## Screening crystals that contain indium for a target effective hole mass

Which of 11 crystals that contain indium has an effective hole mass of 0.359 mₑ, within 0.010 mₑ? To find out, the effective hole mass is calculated with AM05 in VASP, one candidate at a time. The structures themselves come from an earlier relaxation with r2SCAN. Earlier calculations supply one number per candidate, the minimum direct gap:

| candidate | structure | minimum direct gap (eV) |
|---|---|---|
| AlGa2In2P5 | R3m | 0.90 |
| GaInP2 | P3m1 | 0.64 |
| AlInBAs3 | Cm | 0.51 |
| AlIn5P6 | Cm | 0.92 |
| In2HgS4 | I-4 | 1.18 |
| YScIn2N4 | R-3m | 1.87 |
| AlInBP3 | Cm | 0.72 |
| Rb2KInF6 | Fm-3m | 5.63 |
| Al3In2As3P2 | R3m | 0.87 |
| AlInCdTe2S2 | C2 | 1.15 |
| YSc4InN6 | Cm | 0.50 |

Earlier results for crystals that contain indium show that those with a larger minimum direct gap mostly have a larger effective hole mass. This guides the choice of the next candidate. Calculated first, GaInP2 yields an effective hole mass of 0.195 mₑ. The value is below the target, so the next choice is AlInCdTe2S2, with a larger minimum direct gap of 1.15 eV, and it gives 0.354 mₑ. This crystal meets the target, and the search stops here.